In this exercise we look among 12 crystals of space group P31m for one with a volume per atom of 16.54 Å³, within 0.90 Å³. The volume per atom is calculated for one candidate at a time with PET-OMAD-S in UPET 0.3.1.

The following table shows the known mean atomic mass of all candidates.

| candidate | mean atomic mass (u) |
|---|---|
| ZrHf3Ti2C3N3 | 67 |
| Ca6Bi3Br2Cl | 89 |
| Al5BN6 | 19 |
| In6Sb3AsP2 | 99 |
| Be5CdTe6 | 77 |
| TaVN2 | 65 |
| Cd6Te2SeS3 | 92 |
| AlGa5N6 | 38 |
| Al5InAs6 | 58 |
| Al5InN6 | 28 |
| ZnHg5Te6 | 153 |
| In6Sb5N | 109 |

For crystals of space group P31m, earlier results suggest that a higher mean atomic mass mostly goes with a larger volume per atom. This trend helps us decide which candidate to try next. The calculation for Cd6Te2SeS3, our first candidate, yields 28.25 Å³. Too high. A crystal with a lower mean atomic mass should bring us closer, so we try AlGa5N6 with 38 u, which gives 11.23 Å³. A straight line through the last two results puts the target at a mean atomic mass of about 55 u. Of the candidates left, Al5InAs6 is closest, at 58 u. It gives 23.67 Å³. We were looking for a crystal that meets the target of 16.54 Å³, and three runs have not produced one. Following the rule that guided the search and taking the results so far into account, such a crystal would need a mean atomic mass somewhere between 38 u and 58 u. None of the candidates still untried lies in that range, so the search closes here, with the 11.23 Å³ of AlGa5N6 as the closest result.